The task: find the biaxial strain in the (001) plane at which HfGeO4 (Cmmm) has a strain normal to the plane of 2.11 %, within 0.20 %. We use LDA in VASP 6.6.1 for each run. Keep the available settings in mind. They are -3, -1.5, +1.5 and +3 %, and nothing in between.

We start at +3 %. The result is −1.71 %.

With the value too low, we look to what we know: a crystal that is stretched in a plane usually gets thinner across it. This points to −1.5 %, which gives 1.05 %.

A straight line through the last two runs reaches the target at about −3.2 %. The nearest available setting is −3 %. It gives 2.23 %.

Good, that is within the tolerance. No more runs are needed.